## Crystals that contain silicon: looking for a chosen minimum direct gap

The aim is to find, among 11 crystals that contain silicon, one whose minimum direct gap is 2.58 eV to within 0.10 eV. Each candidate is calculated in turn with PBE, using Quantum ESPRESSO. The geometries come from an earlier relaxation with PBEsol.

For every candidate, the mean atomic mass is known in advance. Here they are:

```
candidate,structure,mean atomic mass (u)
SiGe,P3m1,50
RuSi,P2_13,65
Ge2SiN4,I-42d,33
HfSiSn2O8,Cmm2,48
HfSi2GeO8,I-4m2,36
Y2Si2O7,P2_1/c,31
Si7Sn,I-42m,39
SiGe,R3,50
SiSnC2,P-4m2,43
ZnSiN2,P3m1,30
Si3Ge3N8,C2,30
```

Among crystals that contain silicon, a higher mean atomic mass has mostly gone with a smaller minimum direct gap in earlier results. We use that to guide the choice.

The first candidate is Ge2SiN4, and its minimum direct gap comes out as 2.72 eV. Being too high, this points towards a higher mean atomic mass. The candidate Si7Sn, with a mean atomic mass of 39 u, gives 0.61 eV. Too low a value calls for a lower mean atomic mass. The candidate HfSi2GeO8, with 36 u, is calculated next and gives 1.67 eV. No candidate left to try has a mean atomic mass between 33 u and 36 u, which is where the results so far and the search rule place the wanted crystal. The search therefore ends without finding it. For reference, the closest value was 2.72 eV, for Ge2SiN4.